Calculations with PBEsol in VASP 6.6.1 are made one candidate at a time, to find which of 13 crystals of four elements has a formation energy of −2.010 eV/atom, within 0.100 eV/atom.

Each candidate's mean nearest-neighbour distance has been calculated before, and the values are listed below.

<table>
<tr><th>candidate</th><th>structure</th><th>mean nearest-neighbour distance (Å)</th></tr>
<tr><td>Li2LaNdO4</td><td>I-4m2</td><td>2.31</td></tr>
<tr><td>SrRu2PbO6</td><td>Amm2</td><td>2.09</td></tr>
<tr><td>MgMn2CdO4</td><td>Pm</td><td>2.02</td></tr>
<tr><td>Sr2MnNiO6</td><td>P4/mmm</td><td>2.03</td></tr>
<tr><td>CaZrGa2O6</td><td>R32</td><td>1.99</td></tr>
<tr><td>InAg9AuSn</td><td>P4mm</td><td>2.88</td></tr>
<tr><td>La2TiAlS6</td><td>P4/mmm</td><td>2.50</td></tr>
<tr><td>ZrTi2TaSi4</td><td>Pmm2</td><td>2.61</td></tr>
<tr><td>Ta2NbMoC4</td><td>C2/m</td><td>2.19</td></tr>
<tr><td>YSc4AlN6</td><td>Cm</td><td>2.16</td></tr>
<tr><td>AlInAg2O4</td><td>P-31m</td><td>2.00</td></tr>
<tr><td>ZrHfSi2O8</td><td>P2</td><td>1.82</td></tr>
<tr><td>Cd2Pb2Te3Se</td><td>Pmmm</td><td>3.02</td></tr>
</table>

Previous results offer a hint for crystals of four elements: where the mean nearest-neighbour distance is larger, the formation energy is mostly higher too.

To begin, ZrHfSi2O8 is calculated. Its formation energy is −3.018 eV/atom.

To bring the value up, a crystal with a larger mean nearest-neighbour distance is chosen: Ta2NbMoC4, at 2.19 Å. It gives −0.483 eV/atom.

Going by a straight line through the last two results, the target should sit at a mean nearest-neighbour distance of about 1.97 Å. Next comes CaZrGa2O6 (1.99 Å), giving −2.535 eV/atom.

By a linear estimate from the last two results, the target lies near a mean nearest-neighbour distance of 2.04 Å. The closest remaining candidate is Sr2MnNiO6, at 2.03 Å, which yields −1.995 eV/atom.

This crystal fits, and the search ends here.